Search over 10 crystals that contain tantalum for a density of states near the Fermi level of 1.173 states/eV per atom, within 0.009 states/eV per atom. One revPBE calculation per candidate, run in Elk 10.4.9. Before the calculations, each structure was relaxed using PBEsol.

Each candidate's mean atomic mass is known in advance, as follows:

<table>
<tr><th>candidate</th><th>mean atomic mass (u)</th></tr>
<tr><td>Ta3Hg (Cu3Au type)</td><td>185.9</td></tr>
<tr><td>Ta2VC3 (Immm)</td><td>74.8</td></tr>
<tr><td>TaSiC2 (P3m1)</td><td>58.3</td></tr>
<tr><td>TaWMoAs3 (P3m1)</td><td>114.3</td></tr>
<tr><td>TaC (rock salt)</td><td>96.5</td></tr>
<tr><td>TaWC (P3m1)</td><td>125.6</td></tr>
<tr><td>TaGe (NiAs type)</td><td>126.8</td></tr>
<tr><td>Ta2CN (P4/mmm)</td><td>97.0</td></tr>
<tr><td>TaAl3 (I4/mmm)</td><td>65.5</td></tr>
<tr><td>Ta2NbC3 (Immm)</td><td>81.8</td></tr>
</table>

Earlier results for crystals that contain tantalum show that those with a higher mean atomic mass mostly have a higher density of states near the Fermi level. This guides the choice of the next candidate. Run 1, TaAl3: 0.154 states/eV per atom. The result is too low. Moving to a higher mean atomic mass, Ta3Hg at 185.9 u gives 1.173 states/eV per atom. The result is close enough to 1.173 states/eV per atom, and the search ends with this crystal.